The volume per atom of Al2O3 (R-3c) as a function of biaxial strain in the (0001) plane, and where it meets the target

At what biaxial strain in the (0001) plane does the volume per atom of Al2O3 (R-3c) come to 8.09 Å³, within 0.02 Å³? Calculations with rigid-ion Morse in LAMMPS will settle this. The calculations are limited to a fixed set of settings, namely -3, -2, -1 and 0 %, and no values in between are available.

A first run at -1 % yields 8.22 Å³.

The value so far is too high. Since stretching a crystal usually gives it more volume, the next setting should lie on the side this indicates, and so we take -3 %, which gives 7.99 Å³.

The straight line through the two most recent results crosses the target close to -2.1 %. So we run at -2 %, the nearest setting, and get 8.10 Å³.

This is within the tolerance, and the search is complete after three runs.